# Searching crystals that contain tellurium for a wanted density

The task is to find which of 15 crystals that contain tellurium has a density of 3.3 g/cm³, within 0.2 g/cm³. For this, the density of one candidate after another is calculated with MACE-MPA-0, using MACE 0.3.16.

The table below gives the known mean atomic mass of all candidates.

```
candidate,structure,mean atomic mass (u)
AlCuTe2,P-4m2,86
YGaIn2Te6,P-6m2,115
Ca4Te3Se,P-4m2,78
Sn4Pb6Te6Se3S,C2,138
BaTe,rock salt,132
Te2SO9,Cmmm,36
Sn5Te4Se,R-3m,118
Pb2TeSe,Pm,155
BaSnTe2,R-3m,128
AlAgSnTe4,I-4,109
In2CdTe2Se2,C2,108
Cd2Pb4TeSe4S,Amm2,127
MgPb2TeSe2,Immm,121
Na2Te,Pnma,58
ScRhTe,half-Heusler,92
```

For crystals that contain tellurium, the mean atomic mass and the density have mostly risen together in earlier results: a higher mean atomic mass went with a higher density. The next candidate is chosen on this basis.

The first candidate is Sn4Pb6Te6Se3S, for which a density of 7.1 g/cm³ is obtained.

A lower mean atomic mass should bring the value down, so Na2Te is chosen, with 58 u. Its result is 3.2 g/cm³.

The target, 3.3 g/cm³, is met within the tolerance, so the search ends with this crystal after two runs.